### Candidates among crystals that contain germanium for a required volume per atom

To find which of 16 crystals that contain germanium has a volume per atom of 21.27 Å³ within 0.50 Å³, calculations with PBEsol in VASP 6.6.1 were carried out candidate by candidate.

The following table gives the known mean atomic mass of every candidate.

| candidate | structure | mean atomic mass (u) |
|---|---|---|
| Si14GeSn | R3 | 36.53 |
| ZrTa2NbSi3Ge | Pm | 87.86 |
| Sc2NiGeN4 | P-6m2 | 34.66 |
| LaAlGe | I4_1md | 79.51 |
| ZrGe2SnO6 | I4mm | 45.12 |
| Ge4Sn5PbC2 | C2 | 92.94 |
| Li4CdGeO4 | C2/m | 27.68 |
| HfTi2GeO8 | P422 | 39.57 |
| Si3Ge4Sn | Amm2 | 61.69 |
| Si4Ge3Sn2C | Cm | 57.97 |
| CdGeAs2 | P-4m2 | 83.72 |
| Cd2GeSnP4 | I-4 | 67.51 |
| ZrTi2VSi2Ge2 | Pmm2 | 54.92 |
| SiGe2 | I4_1/amd | 57.78 |
| Os6GeAs | R-3m | 161.12 |
| Ta4GeC3 | P-43m | 104.06 |

The selection was guided by earlier results for crystals that contain germanium, in which a higher mean atomic mass is mostly accompanied by a larger volume per atom.

1. A value of 23.60 Å³ was obtained for the first candidate, Cd2GeSnP4.
2. This result is too high, so a candidate with a lower mean atomic mass was taken next: SiGe2, with a mean atomic mass of 57.78 u. It gave 21.72 Å³.

The result matches the target of 21.27 Å³, and the search among the crystals was ended.